Finding the biaxial strain in the (110) plane that gives ZrN (rock salt) a target volume per atom

At which biaxial strain in the (110) plane does ZrN (rock salt) attain a volume per atom of 12.783 Å³, within 0.040 Å³? vdW-DF calculations in SIESTA address this. Within this study, simulations are restricted to 0, +1.5, +3 and +4.5 %.

Initially, at +3 %, the value is 13.025 Å³. At this stage the result is too high. It is known that stretching a crystal usually gives it more volume. The search therefore moves to 0 %, which yields 12.530 Å³. A straight line through the last two runs reaches the target near +1.5 %. The nearest available setting, +1.5 %, gives 12.776 Å³. The result agrees with the target of 12.783 Å³ within the tolerance, and the search is complete.